To find the crystal among 10 crystals that contain sulfur whose band gap is 3.5 eV, within 0.1 eV, the candidates were calculated one by one with Quantum ESPRESSO at the PBE+D3(BJ) level. The formation energy of each candidate is already known from earlier calculations and is listed in the table below.

```
candidate   structure  formation energy (eV/atom)
MgCdS10          C2/m                     −0.1950
Bi4Te3Se2S         Pm                     −0.2963
GeS2         P4_2/nmc                     −0.4059
Cd2SbPS6           Cm                     −0.3822
MgAl2Se2S2       R-3m                     −1.1337
SiS2        CdI2 type                     −0.7266
Li2H2SO            Pm                     −1.1412
In4SeS3          P3m1                     −0.5648
NaGaSeS         P-6m2                     −0.3377
Bi2TeSeS           Pm                     −0.3416
```

For crystals that contain sulfur, earlier results indicate that a higher formation energy usually goes together with a smaller band gap. This helped in deciding which candidate to try.

The search begins with NaGaSeS, for which the calculation gives 0.0 eV. Because the last result is too low, Li2H2SO was taken next, as its formation energy of −1.1412 eV/atom is lower, and the calculation gives 3.5 eV. This meets the target of 3.5 eV within the tolerance, so the search ends with this crystal after two runs.